### Tuning the Fermi velocity of TiN (rock salt) by biaxial strain in the (110) plane

The aim is to find the biaxial strain in the (110) plane at which the Fermi velocity of TiN (rock salt) reaches 7.27 ×10⁵ m/s, within 0.02 ×10⁵ m/s. This is determined from LDA calculations in Elk. The crystal structures were relaxed with PBEsol before these calculations. Results can be obtained for -1, 0, +1 and +2 %, and for no setting in between or beyond.

Starting at +2 %, the result is 6.97 ×10⁵ m/s. Starting from an extreme setting gave a value that is too low. That leaves settings on one side only, and the next run, with +1 %, gives 7.12 ×10⁵ m/s. The last two runs define a straight line that meets the target at about 0.0 %. Running at the nearest available setting, 0 %, gives 7.27 ×10⁵ m/s. The value falls inside the tolerance, which ends the search.

The table lists the runs above in the sequence in which they were made.

```
strain (%)  mean Fermi velocity (×10⁵ m/s)
2                                     6.97
1                                     7.12
0                                     7.27
```